**Finding the share of Si replaced by Ti at which SiO2 (P6_3/mmc) reaches a target band gap**

Which share of Si replaced by Ti gives SiO2 (P6_3/mmc) a band gap of 4.083 eV? We accept results within 0.020 eV. The calculations use VASP with LAK. Before these calculations, all structures had been relaxed with HSE06. We can only run the calculation at 0, 25, 50, 75 and 100 %. No other settings are available.

Our first calculation is at 100 %. It yields 4.035 eV. We started at an extreme setting. The value there is too low. This leaves settings on one side only. Next comes 75 %, with a result of 4.081 eV. This is close enough to 4.083 eV. The search ends after two runs.